### Finding a crystal with a chosen change in volume per atom among sulfur-doped crystals

The aim is to find, among 12 sulfur-doped crystals, one whose change in volume per atom comes to 2.74 %, within 0.20 %. I ran PBE in the unnamed code for one candidate at a time. From earlier calculations I already have the distance to the site's neighbours of every candidate. They are listed here:

| candidate | crystal structure | defect | mean distance to neighbours (Å) |
|---|---|---|---|
| Mg2SiSnN4 | I-4 | S-doped, cell of 40 atoms | 2.2192 |
| FeNiB2 | Pmn2_1 | S-doped, cell of 32 atoms | 2.1707 |
| Ga7Sb6As | R3m | S-doped, cell of 42 atoms | 2.5572 |
| Si6GeC5 | Cm | S-doped, cell of 36 atoms | 2.1771 |
| Pb2BrClF2 | P4mm | S-doped, cell of 24 atoms | 3.1358 |
| Cs2PtCl6 | Fm-3m | S-doped, cell of 36 atoms | 2.2821 |
| Cs2SnI3Br3 | Fmm2 | S-doped, cell of 36 atoms | 2.4769 |
| ZrNbN2 | P-6m2 | S-doped, cell of 36 atoms | 2.4097 |
| TiZn3AgP4 | P-43m | S-doped, cell of 36 atoms | 2.5457 |
| Al2InN3 | Cmc2_1 | S-doped, cell of 36 atoms | 2.2740 |
| GaAgSe2 | I-42d | S-doped, cell of 40 atoms | 2.4505 |
| Ti3NbAl2C2 | P3m1 | S-doped, cell of 32 atoms | 2.2970 |

Among sulfur-doped crystals, the earlier calculations mostly pair a larger distance to the site's neighbours with a smaller change in volume per atom. I applied this rule only to sulfur-doped crystals when choosing the next candidate.

I calculated S-doped Pb2BrClF2 first. The result was 0.21 %. The result was below the target, so the next run was S-doped Ga7Sb6As, with its smaller distance to the site's neighbours of 2.5572 Å. It gave -0.60 %. S-doped Ga7Sb6As did not follow the rule of thumb: its result moved away from the target. So the distance to the site's neighbours is only part of the picture, and the search continued. To bring the value up, I turned to a crystal with a smaller distance to the site's neighbours. That was S-doped FeNiB2, at 2.1707 Å, which gave 3.19 %. From a linear estimate through the last two results, the target lies near a distance to the site's neighbours of 2.2166 Å. The closest remaining candidate is S-doped Mg2SiSnN4, at 2.2192 Å. It gave 3.85 %. The result for S-doped Mg2SiSnN4 moved away from the target, against the rule of thumb, so the distance to the site's neighbours is not all that counts here. I carried on with the search regardless. To bring the value down, I turned to a crystal with a larger distance to the site's neighbours. That was S-doped ZrNbN2, at 2.4097 Å, which gave 2.74 %. This crystal is the one I was looking for, so the search ends here.